The minimum direct gap of crystals that contain nitrogen: locating a target value

Exercise: which of 10 crystals that contain nitrogen has a minimum direct gap of 1.7 eV, within 0.2 eV? The minimum direct gap is calculated with BLYP in VASP, one candidate at a time. The structures used here come from an earlier relaxation with PBE.

The mean atomic mass of each candidate is already known. It is listed below.

| candidate | mean atomic mass (u) |
|---|---|
| YScN2 (P4/mmm) | 40 |
| Si3N4 (P31c) | 20 |
| Si3Ge3N8 (P-6) | 30 |
| Sn3N4 (P31c) | 59 |
| Si3N4 (P6_3/m) | 20 |
| Hf3Si3N8 (P-6) | 52 |
| Si3N4 (Fd-3m) | 20 |
| Ti3Si3N8 (P-6) | 24 |
| Si3N4 (I-43d) | 20 |
| YAl2N3 (P-3m1) | 31 |

To choose, we look at earlier results for crystals that contain nitrogen. There, a smaller minimum direct gap mostly goes with a higher mean atomic mass.

The search begins with Si3Ge3N8, which gives 3.1 eV. The result lies above the target. So we turn to YScN2, which has a higher mean atomic mass of 40 u. Its value is 0.2 eV. A straight line through the last two results puts the target at a mean atomic mass of about 35 u. Of the crystals left, YAl2N3 comes nearest, with 31 u. It gives 1.6 eV. So this is the crystal we wanted. The search took three runs.